### Screening crystals of two elements by minimum direct gap

Among 8 crystals of two elements, one with a minimum direct gap of 1.84 eV is sought, within 0.10 eV. The candidates are calculated one by one with LDA+SOC in GPAW. Geometries were taken from an r2SCAN+rVV10 relaxation done beforehand. The mean atomic masses of all candidates are known in advance. They are shown below.

| candidate | mean atomic mass (u) |
|---|---|
| MoSe2 (P6_3/mmc) | 84.63 |
| BN (P6_3/mmc) | 12.41 |
| CdI2 (CdI2 type) | 122.07 |
| GeH4 (P2_12_12_1) | 15.33 |
| GeTe (Pnma) | 100.11 |
| PtO2 (CdI2 type) | 75.69 |
| MoTe2 (P6_3/mmc) | 117.05 |
| PtS2 (CdI2 type) | 86.40 |

For crystals of two elements, earlier data link mean atomic mass and minimum direct gap in opposite directions. A higher mean atomic mass mostly comes with a smaller minimum direct gap. The search follows this link.

For GeTe, the first candidate, the minimum direct gap is 0.36 eV.

The last result is too low. A lower mean atomic mass should help, so PtO2 (75.69 u) is calculated. It gives 1.82 eV.

This matches the target of 1.84 eV within the tolerance. The search ends with this crystal.